Using PBEsol in Quantum ESPRESSO 7.5, we calculate the lattice parameter c of Zr2HfNbO8 (P-4m2) at several values of the pressure until it reaches 10.04 Å, within 0.01 Å. Here the available settings are 0, 4, 8 and 12 GPa, and results exist for no others.

A first calculation at 0 GPa yields 10.22 Å. As the value we have is too high, we use the fact that pressure usually shortens the lattice parameters to decide where to go next. This points to 4 GPa, for which the calculation gives 10.13 Å. A straight line through the last two runs reaches the target at about 8.0 GPa. The nearest available setting is 8 GPa, which gives 10.04 Å. This is within the tolerance, so the search ends here after three runs.